# Setting biaxial strain in the (100) plane to obtain a target volume per atom for AlGaIn2N4 (Cm)

This search looked for the biaxial strain in the (100) plane that brought the volume per atom of AlGaIn2N4 (Cm) to 13.29 Å³, with a tolerance of 0.02 Å³, using PET-OMat-S in UPET 0.3.1. Calculations could be carried out only at -1, -0.5, 0, +0.5 and +1 %.

Starting at 0 %, the calculated value was 13.48 Å³. Because stretching a crystal usually gives it more volume, a result that was too high indicated which side to search next. The workflow ran -1 % and obtained 13.29 Å³. The result lay close enough to the target of 13.29 Å³, so the search stopped here.